The task is to find, among 15 crystals that contain arsenic, one whose band gap is 0.374 eV, within 0.080 eV. Candidates are calculated one after another with HSE06+D4 in the unnamed plane-wave code. Structural relaxation was done beforehand, with r2SCAN.

The mean atomic mass of each candidate is already known and listed below:

| candidate | mean atomic mass (u) |
|---|---|
| Ga2In3As5 (R3m) | 86 |
| Al2Ga2As3P (Fmm2) | 56 |
| Ga2AsN (Cm) | 57 |
| Ga6As5N (P31m) | 67 |
| Ga2SbAs (P3m1) | 84 |
| GaAlAs2 (P-4m2) | 62 |
| In6SbAs3P2 (Pm) | 91 |
| In3As2P (Pmm2) | 88 |
| In6Sb3AsP2 (Pmm2) | 99 |
| AlGaAsP (I2_12_12_1) | 51 |
| Al2Ga2AsP3 (Fmm2) | 45 |
| As2Se3 (Pnma) | 77 |
| Ga3AsN2 (Cmc2_1) | 52 |
| AlGa3Sb3As (Cm) | 85 |
| AlGa3AsP3 (Cm) | 50 |

Among crystals that contain arsenic, a higher mean atomic mass has mostly gone with a smaller band gap in earlier results, and this guides which candidate we try.

Candidate one: Ga6As5N. Result: 0.532 eV. That result is too high, so a crystal with a higher mean atomic mass comes next: As2Se3, whose mean atomic mass is 77 u. It gives 1.341 eV. The result for As2Se3 moved away from the target, against the rule of thumb, so the mean atomic mass is not all that counts. The search goes on. Since that's too high, we look for a higher mean atomic mass. For In6Sb3AsP2 the mean atomic mass is 99 u, and the result is 0.252 eV. A straight line through the last two results puts the target at a mean atomic mass of about 97 u. Of the remaining candidates, In6SbAs3P2 comes closest, with 91 u, and gives 0.284 eV. That's too low, so next is a crystal with a lower mean atomic mass: Ga2In3As5, at 86 u. It gives 0.398 eV. That matches the target within the tolerance. This crystal is the one we were looking for.